## A crystal with a prescribed band gap from among crystals that contain gallium

The question here is which of 12 crystals that contain gallium has a band gap of 4.786 eV, to within 0.090 eV. I calculated the band gap of the candidates one after another with HSE06, using VASP 6.6.1. For the geometries, I used structures relaxed beforehand with a different method, r2SCAN.

I list below the mean atomic mass of each candidate, which is known in advance.

```
candidate      structure  mean atomic mass (u)
Al3GaOs2              C2                    89
GaAlP2             P-4m2                    40
ScAlGaIn3N6           Cm                    48
AlGa2N3             Immm                    35
Al4GaAsP4            R3m                    38
AlGaIn2Sb2As2      P-4m2                    90
GaCuSiO4            C2/m                    32
GaInAsP             Pmm2                    73
AlGaIn2O6             Cm                    42
GaBN2               P3m1                    27
GaCuO2          P6_3/mmc                    41
Ga6SbP5             P3m1                    58
```

I chose candidates using a trend seen in earlier results for crystals that contain gallium: those with a higher mean atomic mass mostly have a smaller band gap.

The search opened with GaCuSiO4, which yielded 1.508 eV. With the result too low, I selected GaBN2, which has a lower mean atomic mass of 27 u. It yielded 4.787 eV. This agrees with 4.786 eV within the tolerance, so no further candidates needed to be examined.